**Matching a required minimum direct gap within a set of crystals that contain phosphorus**

This search looked for a crystal among 12 crystals that contain phosphorus whose minimum direct gap was 5.915 eV to within 0.100 eV. Each candidate was calculated separately with LAK in VASP. Before these calculations, the structures had been relaxed with PBEsol.

The candidates and their known mean atomic mass were as follows.

| candidate | structure | mean atomic mass (u) |
|---|---|---|
| GaAlP2 | P3m1 | 40 |
| CdAgPO4 | Cmcm | 45 |
| Al2AsP | Cm | 40 |
| Na2CuP | Cmcm | 35 |
| AlIn2AsP2 | I-4m2 | 66 |
| Ga3AsP2 | Imm2 | 58 |
| Ga5Sb2As2P | R3m | 77 |
| AlIn4Sb2P3 | Cm | 82 |
| CsPH2O4 | P2_1/m | 29 |
| GaIn4Sb2P3 | Cm | 87 |
| Na2PS3 | C2/m | 29 |
| In3AsP2 | Cm | 80 |

The choice was guided by earlier results for crystals that contain phosphorus: in most of them, a higher mean atomic mass came with a smaller minimum direct gap.

1. The search began with Al2AsP, whose minimum direct gap came out as 2.449 eV.
2. The value was too low. The search moved to a lower mean atomic mass with CsPH2O4 (29 u), which gave 5.869 eV.

The tolerance was met with this crystal, and the search ended.